Tuning the volume per atom of ZnPdRuPb (P4mm) by biaxial strain in the (001) plane

The aim is to find the biaxial strain in the (001) plane at which the volume per atom of ZnPdRuPb (P4mm) reaches 16.37 Å³, within 0.02 Å³. This is determined with r2SCAN+rVV10 calculations in the unnamed plane-wave code. Runs are available at -1.6, -0.8, 0, +0.8 and +1.6 % and at no intermediate or further settings.

A first run at 0 % results in 16.12 Å³. Because stretching a crystal usually gives it more volume, a value that is too low indicates which side to search. The next setting was +1.6 %, and the result was 16.38 Å³. This is within the tolerance, so the search ends after two runs. An interpolation between the runs gives about +1.538 % for exactly 16.37 Å³.